### Finding the biaxial strain in the (110) plane that gives SrF2 (fluorite) a chosen maximum zone-centre phonon frequency without LO shift

The task is to find the biaxial strain in the (110) plane at which the maximum zone-centre phonon frequency without LO shift of SrF2 (fluorite) reaches 299.52 cm⁻¹, within 0.80 cm⁻¹. Calculations with PBEsol in VASP 6.6.1 answer it. Only -1.5, -0.75, 0, +0.75 and +1.5 % can be used. Other settings are not available for runs.

The first run is at 0 %. It gives 284.17 cm⁻¹. The value is too low. With only one run, the right direction is unclear. The second run, at -0.75 %, gives 292.17 cm⁻¹. The last two runs define a straight line. It meets the target near -1.44 %. The run is made at -1.5 %, the nearest setting, and gives 299.83 cm⁻¹. The result meets the target of 299.52 cm⁻¹ within the tolerance. The search stops after three runs.

All runs are collected below. The order is the order of calculation.

```
strain (%)  max. phonon at Γ, no LO shift (cm⁻¹)
0                                         284.17
-0.75                                     292.17
-1.5                                      299.83
```